The task is to find, among 14 crystals that contain zinc, one with a minimum optical phonon frequency of 63.8 cm⁻¹, give or take 4.0 cm⁻¹. Each candidate is calculated in turn with r2SCAN+D4 in the unnamed code. Previous work has computed the mean nearest-neighbour distance for each candidate. The table collects these values.

```
candidate                  mean nearest-neighbour distance (Å)
ZnS (wurtzite)                                           2.325
Zn4SeS3 (P-43m)                                          2.345
ZnCd2S3 (Imm2)                                           2.397
Mg2ZnO3 (P-3m1)                                          2.099
ZnO2 (Pa-3)                                              1.684
RbZnF3 (cubic perovskite)                                2.219
Ca2ZnO3 (P-3m1)                                          2.278
Mg3Zn2CdSe3S3 (P31m)                                     2.415
Mg3Zn2CdSe6 (P31m)                                       2.501
SrZnCdAs2 (P3m1)                                         2.737
MgZnCd2S4 (Pm)                                           2.411
Zn4SeS3 (P3m1)                                           2.338
ZnS (P6_3mc)                                             2.324
ZnIn2O4 (spinel)                                         2.063
```

In earlier results for crystals that contain zinc, those with a larger mean nearest-neighbour distance mostly had a lower minimum optical phonon frequency. This rule shapes which candidate comes next.

1. First up is ZnIn2O4, with a result of 79.3 cm⁻¹.
2. The result is too high. The next pick is RbZnF3, with a larger mean nearest-neighbour distance of 2.219 Å. It returns 125.9 cm⁻¹.
3. The result for RbZnF3 moved away from the target, against the rule of thumb. So the mean nearest-neighbour distance is not all that counts. The search goes on. As the result is too high, SrZnCdAs2 is taken next, its mean nearest-neighbour distance of 2.737 Å being larger. The calculation gives 62.9 cm⁻¹.

That result is close enough to the target of 63.8 cm⁻¹. The search ends with this crystal.